We seek the biaxial strain in the (001) plane for which the calculated density of TaCuS3 (Pnma) equals 5.79 g/cm³ within 0.01 g/cm³. All runs use PBEsol in GPAW. Only the settings -2, -1, 0, +1 and +2 % can be computed.

We begin at 0 %, which yields 5.93 g/cm³.

Result so far: too high. Physical basis for the next step: stretching a crystal usually lowers its density. Next setting: +2 %, giving 5.79 g/cm³.

This agrees with the target of 5.79 g/cm³ to within the tolerance, which ends the search after two runs.